The aim is to find, among 11 crystals that contain phosphorus, one with a band gap of 1.15 eV ± 0.09 eV. Candidates are calculated one by one with r2SCAN+D3(BJ)-ATM in the unnamed plane-wave code.

We already have the mean atomic mass for every candidate, as follows.

| candidate | structure | mean atomic mass (u) |
|---|---|---|
| CdSiP2 | I-42d | 50.61 |
| P4S3O3 | C2 | 26.81 |
| Ga8Sb7P | F-43m | 90.07 |
| B6PN5 | Cm | 13.82 |
| GaP | wurtzite | 50.35 |
| LiPTeO6 | Imma | 29.06 |
| MgGeP2 | I-42d | 39.72 |
| SrHgPI | Pmm2 | 111.52 |
| BaNaP | P-62m | 63.76 |
| GaAlP2 | P3m1 | 39.66 |
| Ca3Ag3AsP2 | P-62m | 64.52 |

Earlier results for crystals that contain phosphorus show that those with a higher mean atomic mass mostly have a smaller band gap. This guides the choice.

CdSiP2 is calculated first. The band gap is 1.58 eV. The result exceeds the target. We move to Ca3Ag3AsP2, with a higher mean atomic mass of 64.52 u, and get 0.00 eV. The result falls short of the target. We move to BaNaP, with a lower mean atomic mass of 63.76 u, and get 1.24 eV. This crystal matches the target. No further candidates are needed.